Aim: to find the share of O replaced by Se at which the lattice parameter a of SrO (rock salt) reaches 5.5148 Å, within 0.0500 Å. Method: WC calculations in Quantum ESPRESSO 7.5. Only the settings 0, 25, 50, 75 and 100 % are available for the calculations.

At 0 % the first result is 5.1259 Å. Since the result at the extreme setting was already too low, the search continues on the one remaining side with 50 %, which gives 5.7888 Å. On a linear estimate the target lies at about 29 %. Of the settings available, 25 % is nearest. It gives 5.5016 Å. With this result inside the tolerance, the search is concluded.